Finding a crystal with a set volume per atom among crystals of space group P2/m

The question for this entry: which of 12 crystals of space group P2/m has a volume per atom of 20.913 Å³, within 0.200 Å³? We calculate the volume per atom with PBE+D3(BJ) in GPAW, one candidate at a time. Each candidate's mean atomic mass is known in advance and given below.

| candidate | mean atomic mass (u) |
|---|---|
| VPtSe4 | 94 |
| TaPt3Se8 | 116 |
| ZrHfTi2S8 | 52 |
| NbPtSe2S2 | 85 |
| HfPtS4 | 84 |
| YNbSe4 | 83 |
| TiPtS4 | 62 |
| Sn2SeS3 | 69 |
| VPtTe4 | 126 |
| TiVS4 | 38 |
| TiPtSe4 | 93 |
| ZrPtS4 | 69 |

A useful guide for crystals of space group P2/m: in earlier results, a higher mean atomic mass mostly came with a larger volume per atom. We choose candidates with this in mind. Our first calculation is for HfPtS4: 19.808 Å³. That is too low, so next we take a crystal with a higher mean atomic mass: VPtSe4, whose mean atomic mass is 94 u. It gives 20.009 Å³. Below target, so we go to TaPt3Se8, whose mean atomic mass is higher at 116 u. Result: 21.012 Å³. That meets the target of 20.913 Å³ within the tolerance, and the search stops here.